**Biaxial strain in the (110) plane and the volume per atom of InP (zinc blende)**

The task is to find the biaxial strain in the (110) plane at which InP (zinc blende) has a volume per atom of 24.79 Å³, within 0.07 Å³. The runs use PBEsol in Quantum ESPRESSO 7.5. Runs can be made only at -2, -1, 0, +1 and +2 %. Settings in between cannot be run.

The first run is at 0 %. It gives 25.43 Å³. Because stretching a crystal usually gives it more volume and the current value is too high, the next setting to try is −2 %. This yields 24.80 Å³. That meets the tolerance, and the search stops after two runs.